# Tuning the volume per atom of HfSiO4 (F-43m) by biaxial strain in the (001) plane

We determine the biaxial strain in the (001) plane at which the volume per atom of HfSiO4 (F-43m) reaches 22.88 Å³, within 0.01 Å³, using PBEsol calculations in CP2K 2026.2. Calculations are available only at -2.25, -1.5, -0.75 and 0 %.

A first run at -1.5 % returns 22.72 Å³. The value so far is too low. Since stretching a crystal usually gives it more volume, the next run used -0.75 %, which gave 22.80 Å³.

A straight line through the two most recent points meets the target near 0.00 %. The run at 0 %, the nearest possible setting, yields 22.88 Å³. The target of 22.88 Å³ is thus met within the tolerance, and the search stops here.